The task in this exercise is to find the pressure that brings the density of Na2Au2TeSe (P4mm) to 8.14 g/cm³, to within 0.01 g/cm³, using LDA as implemented in SIESTA. Calculations are available only at the following settings: 0, 0.5, 1 and 1.5 GPa.

The first run, at 1 GPa, gives 8.31 g/cm³.

The value so far is too high. Because pressure raises the density, the next setting should lie on the side this indicates, so we try 0 GPa. It gives 8.14 g/cm³.

So 0 GPa is the answer, giving 8.14 g/cm³.